The goal is a maximum atomic spin moment of 2.097 μB for MnNiP (P-62m), within 0.020 μB, by adjusting the biaxial strain in the (0001) plane. The runs below were done with LDA in VASP. Runs can be set up at -1.5, 0, +1.5 and +3 %, but not at any setting other than these.

The first calculation is at +1.5 % and yields 2.058 μB. That is too low, and from one run alone it is not clear which way to go, so a second run is made at 0 %. It gives 1.977 μB. That step went the wrong way. On the other side, at +3 %, the calculation gives 2.101 μB. That is within tolerance of the target, so the search stops here. Between the runs, an interpolation gives about +2.86 % as the setting for exactly 2.097 μB.